Target: lattice parameter b of WP2 (Cmc2_1) equal to 11.09 Å within 0.01 Å, varying share of P replaced by C. Method PBEsol, code unnamed. Only 0, 4.17, 6.25 and 12.5 % can be run, and nothing in between.

First run, at 6.25 %: 11.03 Å. The value is below target. To find the direction, a second run at 0 % gives 11.13 Å.

The last two runs, joined by a straight line, reach the target at roughly 2.5 %. At 4.17 %, the nearest possible setting, the result is 11.06 Å. Neither 0 % nor 4.17 % gets within the tolerance, although the two are neighbours and their results enclose 11.09 Å. Closest: 4.17 % (11.06 Å). If the value varied linearly between them, the target would be reached at about 2.4 %.